Density of states near the Fermi level of VWB2 (Amm2) as a function of share of B replaced by C

At which share of B replaced by C does the density of states near the Fermi level of VWB2 (Amm2) reach 0.576 states/eV per atom, within 0.007 states/eV per atom? This is determined by calculations with vdW-DF-cx in VASP. The structures used here were obtained beforehand by relaxation with r2SCAN. No settings other than 0, 25, 50, 75 and 100 % were considered in the calculations.

At 25 %, the first run yields 0.475 states/eV per atom. This is too low, and the direction cannot be told from one run, so a second run is made at 50 %, giving 0.508 states/eV per atom. The direction of the last step was correct, but the step was too small. A run at 100 %, further in the same direction, gives 0.574 states/eV per atom. The deviation from the target is within the tolerance. The search was therefore closed.